The aim is to find the share of S replaced by Te at which TlFeNiS2 (I-4m2) has a volume per atom of 17.2 Å³ to within 0.2 Å³, using PBEsol in VASP. Only 0, 25, 50, 75 and 100 % can be used as settings for the runs.

The run at 50 % comes out at 20.3 Å³.

That is too high, and one run does not show which way to go, so we tried 0 % next, which gives 17.3 Å³. That meets the tolerance, and the search finishes after two runs.